Selecting from point defects in crystals that contain selenium by change in volume per atom

This section searches 13 point defects in crystals that contain selenium for one with a change in volume per atom of -1.13 %, within 0.10 %, calculating one candidate at a time with rev-vdW-DF2 in VASP 6.6.1.

For each candidate, earlier calculations provide the distance to the site's neighbours:

| candidate | crystal structure | defect | mean distance to neighbours (Å) |
|---|---|---|---|
| PtSn2Se2S4 | P-3m1 | P-doped, cell of 36 atoms | 2.60 |
| Ge3SnTeSe3 | Pm | 8.33% Sb | 2.74 |
| HfWSe2S2 | P3m1 | Cr-doped, cell of 24 atoms | 2.46 |
| W3MoSe5S3 | P3m1 | Cl-doped, cell of 36 atoms | 2.51 |
| W2TeSe2S | P3m1 | 8.33% Br | 2.68 |
| Mo4Se7S | R3m | As-doped, cell of 24 atoms | 2.54 |
| Al8Se7S | Pm | Sb-doped, cell of 32 atoms | 2.65 |
| TaWTe2Se2 | P3m1 | 25% N, +2% biaxial strain in the (0001) plane | 2.14 |
| Pt2Se3S | Pm | Rh-doped, cell of 24 atoms | 2.46 |
| W4Te7Se | Pm | Mo-doped, cell of 24 atoms | 2.68 |
| NbSnSe2S2 | P3m1 | Ta-doped, cell of 24 atoms | 2.57 |
| NbWSe3S | P3m1 | 16.7% As | 2.57 |
| WSeS | P-3m1 | Br-doped, cell of 24 atoms | 2.66 |

In earlier results for point defects in crystals that contain selenium, those with a larger distance to the site's neighbours were mostly the ones with a larger change in volume per atom. This is used to pick the next candidate.

Starting with Ta-doped NbSnSe2S2, the calculation gives 0.15 %.

The next candidate, Rh-doped Pt2Se3S, has a smaller distance to the site's neighbours (2.46 Å), as the last result was too high. It gives -1.10 %.

Since the result falls within the tolerance of the target, this crystal is the answer and the search ends.